Exercise: choosing from crystals that contain silicon by maximum zone-centre phonon frequency without LO shift

Out of 13 crystals that contain silicon, the aim was to find one with a maximum zone-centre phonon frequency without LO shift of 1093.30 cm⁻¹, allowing 30.00 cm⁻¹. Candidates were calculated one after another with SevenNet-0+D3(BJ) in SevenNet.

Before the search, we gathered the mean nearest-neighbour distance of each candidate from earlier calculations:

| candidate | structure | mean nearest-neighbour distance (Å) |
|---|---|---|
| Ga4SiSnO10 | Amm2 | 1.880 |
| Zr2HfSiO8 | C2/m | 1.924 |
| TiSiO4 | F222 | 1.690 |
| Zr2SiSnO8 | Imm2 | 1.923 |
| SiCO4 | P6_3mc | 1.414 |
| Hf2SiGeO8 | Imm2 | 1.870 |
| Si2GeSnO8 | Cmm2 | 1.824 |
| Na3AlSiSe | Ima2 | 2.730 |
| TiSiCO6 | P2 | 1.509 |
| HfSi5N8 | F-43m | 1.861 |
| Hf2SiSnO8 | Imm2 | 1.916 |
| BaSr2MgSi2O8 | P-3m1 | 1.859 |
| SiSe2 | CdI2 type | 2.474 |

The choice was guided by earlier results for crystals that contain silicon: among them, a larger mean nearest-neighbour distance mostly came with a lower maximum zone-centre phonon frequency without LO shift.

A first run was made for BaSr2MgSi2O8, giving 989.00 cm⁻¹.

Since the value was below the target, the search moved to a smaller mean nearest-neighbour distance with TiSiO4, at 1.690 Å, which gave 1098.87 cm⁻¹.

The value was close enough to 1093.30 cm⁻¹, and the search stopped with this crystal.